Finding the biaxial strain in the (001) plane that gives GeO2 (rutile) a chosen elastic constant C12

The question here is which biaxial strain in the (001) plane brings the elastic constant C12 of GeO2 (rutile) to 143 GPa within 2 GPa. It is answered with PBEsol calculations in Quantum ESPRESSO. At settings other than -0.5, 0, +0.5 and +1 %, no runs could be done.

Starting at 0 % gives a value of 172 GPa. Too high so far, and with only one run the direction is not known. A second run at -0.5 % gives 187 GPa. A straight line through the last two runs reaches the target at about +0.97 %. The nearest available setting is +1 %, which gives 143 GPa. The difference from the target is within the tolerance, and the search was complete after three runs.